Search over biaxial strain in the (001) plane for a wanted maximum zone-centre phonon frequency without LO shift of SnO2 (rutile)

The question addressed is which biaxial strain in the (001) plane gives SnO2 (rutile) a maximum zone-centre phonon frequency without LO shift of 772 cm⁻¹ to within 3 cm⁻¹. The answer comes from a series of PBEsol calculations in GPAW. Calculations are limited to a fixed set of settings, namely -3, -2, -1 and 0 %.

Starting at 0 %, the workflow obtains 737 cm⁻¹. With the starting setting at the edge of what is available and its result below the target, the search can only proceed in one direction. It moves to -1 %, where the calculation returns 754 cm⁻¹.

A straight line through the last two runs reaches the target at about -2.1 %. The nearest available setting is -2 %, which gives 771 cm⁻¹. The result is within the tolerance, so the workflow accepts it and stops the search.